The target is a density of 3.420 g/cm³ for AlBO3 (R-3c), within 0.020 g/cm³, and the variable to adjust is the biaxial strain in the (0001) plane. Each run was a calculation with PBEsol in Quantum ESPRESSO 7.5. Because the available runs cover just -3, -1.5, 0, +1.5 and +3 %, the question can only be answered to the resolution of these settings.

At -1.5 %, the first calculation gives 3.653 g/cm³. It is known that stretching a crystal usually lowers its density. As the result up to this point was too high, this pointed towards +1.5 %, which gave 3.500 g/cm³. A straight line through the last two runs reaches the target at about +3.1 %. The nearest available setting is +3 %, which gives 3.425 g/cm³. Since this is within the tolerance, the search stopped at this point, having taken three runs.